The question is which of 11 crystals of space group Ima2 that contain oxygen has a minimum direct gap of 2.63 eV, to within 0.20 eV. The minimum direct gap is calculated for one candidate at a time with HSE06@PBE in GPAW. Before these calculations, all structures were relaxed with PBEsol. Below, for each candidate, is its mean atomic mass, which is known beforehand.

| candidate | mean atomic mass (u) |
|---|---|
| NbAgSO2 | 53.0 |
| MgZnO2 | 30.4 |
| GeO2 | 34.9 |
| SnSiO4 | 35.1 |
| GaBSO2 | 28.9 |
| Ba2In2O5 | 64.9 |
| CO2 | 14.7 |
| Sr2In2O5 | 53.9 |
| SiO2 | 20.0 |
| Ca2In2O5 | 43.3 |
| ZrSiO4 | 30.6 |

Earlier results for crystals of space group Ima2 that contain oxygen show that those with a higher mean atomic mass mostly have a smaller minimum direct gap, which guides the choice here.

Starting with Sr2In2O5: 2.33 eV. As the result is below the target, the next candidate should have a lower mean atomic mass. NbAgSO2, at 53.0 u, comes out at 2.38 eV. That is too low, so a crystal with a lower mean atomic mass is next: Ca2In2O5, whose mean atomic mass is 43.3 u. It gives 2.39 eV. Too low. Moving to a lower mean atomic mass, we try SnSiO4 (35.1 u), which gives 4.32 eV. Search ended with nothing in range. To reach 2.63 eV, the crystal would need a mean atomic mass somewhere between 35.1 u and 43.3 u, judging by the results so far and the rule we have followed. No untried candidate falls there. Best result: 2.39 eV, for Ca2In2O5.